The task is to find which of 11 sheets that contain selenium has a minimum direct gap of 0.87 eV, within 0.04 eV. The minimum direct gap is calculated for one candidate at a time with PBE+D3(BJ) in VASP 6.6.1. Earlier calculations provide the mean nearest-neighbour distance for every candidate, as given in the following table.

```
candidate                        form  mean nearest-neighbour distance (Å)
W5Se4S6                      2 layers                                2.438
ScSb3Te5Se               single layer                                2.861
ZrHfSeS3                 single layer                                2.563
BiSbTeSe2        parallel, Se over Sb                                2.900
GaIn3Se3S                single layer                                2.540
Bi2Se2S                  single layer                                2.875
SbAsTeSe2     turned 180°, Se over Se                                2.772
GaSe             parallel, Se over Se                                2.461
PtTeSe           parallel, Te over Se                                2.596
Ga6Te3Se2S               single layer                                2.497
MoSeS       parallel, S over a hollow                                2.446
```

Previous results for sheets that contain selenium point to an opposing tendency, namely that a larger mean nearest-neighbour distance mostly accompanies a smaller minimum direct gap. This informs the choice.

1. For GaIn3Se3S, the first candidate, the calculation gave 1.76 eV.
2. The value lies above the target. The next calculation was for BiSbTeSe2, which has a larger mean nearest-neighbour distance (2.900 Å), and the result was 0.72 eV.
3. A linear estimate from the last two results placed the target at a mean nearest-neighbour distance of about 2.848 Å. The nearest candidate left was ScSb3Te5Se (2.861 Å), which gave 0.88 eV.

This identifies the crystal in question, and no further candidates were examined.